Choosing from crystals that contain oxygen on the basis of band gap

Among 12 crystals that contain oxygen, one is sought whose band gap lies within 0.100 eV of 5.314 eV. The band gap is obtained candidate by candidate from PBE+D3 calculations in SIESTA 5.4.2. Before these calculations, the structures were relaxed with PBE.

The known mean atomic masses of the candidates are as follows.

| candidate | mean atomic mass (u) |
|---|---|
| NaLaSn2O6 (P4/mmm) | 50 |
| SiGeO4 (C222_1) | 27 |
| Mg2As2O7 (C2/m) | 28 |
| In2O3 (R-3c) | 56 |
| Al3InO6 (R3) | 29 |
| ZnAlInO4 (R3m) | 39 |
| Zn2AlGaIn2O8 (R3m) | 42 |
| Mg4CdO5 (Immm) | 29 |
| Al2SiO5 (P-1) | 20 |
| Mg3Zn3Cd2O8 (P3m1) | 39 |
| Zn3AlGa2In3O12 (Cm) | 43 |
| La2O3 (P-3m1) | 65 |

For crystals that contain oxygen, earlier calculations indicate that the band gap is mostly smaller where the mean atomic mass is higher. The selection of candidates follows this trend.

The first candidate is Mg2As2O7, with a band gap of 3.092 eV.

With the result below the target, Al2SiO5 follows, having a mean atomic mass of 20 u, which is lower. Its result is 5.352 eV.

This crystal meets the target within the tolerance and is the one sought, found after two runs.